Searching crystals of two elements for a given maximum zone-centre phonon frequency without LO shift

The task is to find, among 9 crystals of two elements, one with a maximum zone-centre phonon frequency without LO shift of 1041.7 cm⁻¹ ± 20.0 cm⁻¹. The candidates are calculated one after another with PET-MAD-S 1.6 in UPET.

The table below gives the volume per atom of every candidate, taken from earlier calculations.

| candidate | volume per atom (Å³) |
|---|---|
| InF3 (R-3c) | 14.471 |
| CaCl2 (fluorite) | 25.067 |
| LaB6 (Pm-3m) | 10.376 |
| V4C (Pm-3m) | 12.351 |
| NbW (Cmmm) | 16.922 |
| Si5Ge (I-4m2) | 20.564 |
| Si7Ge (Cm) | 20.452 |
| YGa3 (Cu3Au type) | 19.303 |
| Zr3Sn (I4/mmm) | 22.234 |

For crystals of two elements, earlier results suggest that a larger volume per atom usually comes with a lower maximum zone-centre phonon frequency without LO shift, so the choice follows that trend.

The calculation for CaCl2, the first candidate, gives a maximum zone-centre phonon frequency without LO shift of 200.4 cm⁻¹. Since the value falls short of the target, we turn to a crystal with a smaller volume per atom, V4C (12.351 Å³). Its result is 736.5 cm⁻¹. A candidate with a smaller volume per atom should bring the value up. The next one is LaB6, whose volume per atom is 10.376 Å³, and it gives 1032.3 cm⁻¹. The search ends here after three runs: this crystal meets the target.